For HfNb4N5 (Immm), the pressure is sought at which the mean nearest-neighbour distance equals 2.164 Å within a tolerance of 0.002 Å. The calculations use CHGNet 0.3.0 in the chgnet package. At settings other than 0, 5, 10 and 15 GPa, no runs could be done.

A first run is made at 0 GPa. It gives 2.210 Å. It is known that pressure usually brings the atoms closer together. With the current value too high, the search therefore moves to 10 GPa, where the result is 2.177 Å.

By a linear estimate based on the last two runs, the target lies at about 13.9 GPa. The next run is therefore at 15 GPa, with the result 2.165 Å. The deviation from the target is now within the tolerance, and the search is concluded.

For reference, the complete sequence of runs is given below.

```
pressure (GPa),mean nearest-neighbour distance (Å)
0,2.210
10,2.177
15,2.165
```